Finding the share of Mo replaced by In that gives Mo (bcc) its wanted density

This search targets a density of 10.093 g/cm³, within 0.040 g/cm³, for Mo (bcc). The variable is the share of Mo replaced by In, and PBE calculations in the unnamed code supply each value. Runs are available at 0, 12.5, 50, 87.5 and 100 % and at no other settings.

At 12.5 %, the first calculation yields 10.001 g/cm³. We need a second point to find the direction, as the result is too low. At 0 %, the calculation yields 10.094 g/cm³. The value now falls within the tolerance, which ends the search after two runs. Interpolating between the runs, we expect exactly 10.093 g/cm³ at about 0.1 %.